Target: a heat capacity at 300 K of 23.96 J/(K·mol of atoms) for Ge (diamond), within 0.07 J/(K·mol of atoms). The share of Ge replaced by Sn is varied in PBEsol runs with VASP 6.6.1. Settings are limited to 0, 37.5, 50, 87.5 and 100 %.

The first run, at 87.5 %, gives 24.18 J/(K·mol of atoms).

The result is too high. To find the direction, a second run is made at 50 %, which gives 23.82 J/(K·mol of atoms).

Between the neighbouring settings 50 % and 87.5 % the result crosses the target 23.96 J/(K·mol of atoms), yet both miss the tolerance. 50 % is the closest, at 23.82 J/(K·mol of atoms), and a straight line between the two results meets the target at roughly 65 %.